The aim is to find the pressure at which the change in volume per atom of CaTe (rock salt) reaches -8.2 %, within 0.5 %, using PET-MAD-S 1.6 calculations in UPET. For now, the runs are limited to the settings 2, 4, 6 and 8 GPa.

The first run, at 2 GPa, gives -4.5 %. Starting from an end setting gave a result that is too high. The search therefore proceeds in the one direction left open, to 6 GPa, where the result is -11.6 %. From the last two runs, a straight line puts the target at about 4.1 GPa. Closest to that is 4 GPa, with a result of -8.3 %. With this result inside the tolerance, no further runs are needed.